Goal: among 8 crystals of space group I-4 that contain sulfur, find one with a band gap of 2.46 eV within 0.07 eV. Each candidate is calculated in turn with PBE using VASP. Geometries come from an earlier relaxation with PBEsol.

Listed below: the known mean atomic mass of all candidates.

```
candidate  mean atomic mass (u)
ZrHf2TiS8                  62.7
Zr2HfSnS8                  61.3
NaIn2AgS4                  61.1
Cu2ZnSnS4                  54.9
ScInCu2S4                  51.9
MgZn4S5                    44.6
AlGaCdS4                   48.2
LiIn2AgS4                  59.1
```

Earlier results for crystals of space group I-4 that contain sulfur show that those with a higher mean atomic mass mostly have a smaller band gap. This guides the choice.

The first candidate is Zr2HfSnS8, and its band gap comes out as 0.92 eV. Below target, so the search moves to a lower mean atomic mass: ScInCu2S4 at 51.9 u gives 1.22 eV. That is too low, so a crystal with a lower mean atomic mass is next: MgZn4S5, whose mean atomic mass is 44.6 u. It gives 2.46 eV. With a result matching 2.46 eV, this crystal is the one looked for. It took three runs.